# Screening crystals that contain zirconium for a chosen formation energy

I searched 12 crystals that contain zirconium for one with a formation energy of −0.4111 eV/atom, allowing 0.1000 eV/atom either way. The formation energy of each candidate came from a separate MACE-MPA-0 calculation in MACE. We already have the mean nearest-neighbour distance of each candidate from previous calculations. They are:

| candidate | mean nearest-neighbour distance (Å) |
|---|---|
| ZrHfNb2O8 (P2) | 2.018 |
| Zr3NbN4 (Imma) | 2.240 |
| Zr2Hf2NbO10 (R-3m) | 2.183 |
| Zr3HfSe8 (I-42m) | 2.652 |
| ZrHf3N4 (Pm-3m) | 2.276 |
| ZrTaPC (P4/mmm) | 2.436 |
| ZrHf2Nb2N5 (Imm2) | 2.216 |
| ZrVCu6 (Pmm2) | 2.578 |
| La4ZrHf2O12 (R-3) | 2.157 |
| Zr2MnCoSe2 (R3m) | 2.534 |
| ZrTiPb2O6 (I4/m) | 2.139 |
| BaSrZr2O6 (P4/mmm) | 2.279 |

A helpful pattern from earlier work on crystals that contain zirconium is that those with a larger mean nearest-neighbour distance mostly have a higher formation energy. We can use that to decide which candidate to try.

1. Starting with BaSrZr2O6, the calculated formation energy is −3.3665 eV/atom.
2. That is too low, so the next candidate should have a larger mean nearest-neighbour distance: ZrVCu6, with a mean nearest-neighbour distance of 2.578 Å. It gives 0.0027 eV/atom.
3. From a linear estimate based on the last two results, a mean nearest-neighbour distance of about 2.541 Å is needed. Among the remaining crystals Zr2MnCoSe2, at 2.534 Å, is nearest to that. It gives −0.4467 eV/atom.

That is close enough to −0.4111 eV/atom, so the search stops with this crystal.